The question is at which share of Mg replaced by Cd the lattice parameter a of MgZnO2 (Pmmm) reaches 3.09 Å, within 0.01 Å. It is answered by calculations with MACE-MPA-0 in MACE. At settings other than 0, 33.3, 66.7 and 100 %, no runs could be done.

The calculation at 0 % serves as a starting point and gives 3.04 Å.

Since the search began at an end of the range and the result there is too low, only one side of the range is left to examine. The calculation at 33.3 % gives 3.09 Å.

This result is close enough to the target of 3.09 Å, so the search stops here, after two runs in total.